**Finding the biaxial strain in the (010) plane that gives MgZnO2 (Cm) a target mean nearest-neighbour distance**

For MgZnO2 (Cm) we ask which biaxial strain in the (010) plane gives a mean nearest-neighbour distance of 1.9651 Å within 0.0007 Å. The answer comes from a series of rigid-ion Morse calculations carried out in LAMMPS. Only -1, 0, +1 and +2 % can be chosen as settings for a run.

Our first calculation is at +2 %. It gives 1.9788 Å. The current value is too high, and since stretching a crystal usually moves its atoms apart, we choose +1 % for the next run. It yields 1.9732 Å.

From the last two runs, a straight line suggests -0.4 %. We take the nearest available setting, 0 %, and obtain 1.9683 Å. The linear estimate from the two latest results is about -0.7 %. The closest setting to that is -1 %, which gives 1.9647 Å. This is close enough to 1.9651 Å, so the search is complete after four runs.